**Target minimum direct gap of LiZnP (half-Heusler) by varying the pressure**

Using FLEUR and LDA (VWN), we sought the pressure at which the minimum direct gap of LiZnP (half-Heusler) comes to 2.28 eV, with a tolerance of 0.04 eV. Prior to these runs, each structure was relaxed with PBEsol. Runs are available only at 0, 4, 8 and 12 GPa.

At 0 GPa, the starting value is 1.54 eV.

With the first run at an extreme setting and its value too low, the search can only continue to one side. 8 GPa gives 2.08 eV.

From a straight line through the last two runs, the estimate is 11.0 GPa. The run at 12 GPa, nearest to it, gives 2.29 eV.

The target, 2.28 eV, is met within tolerance, and the search ends.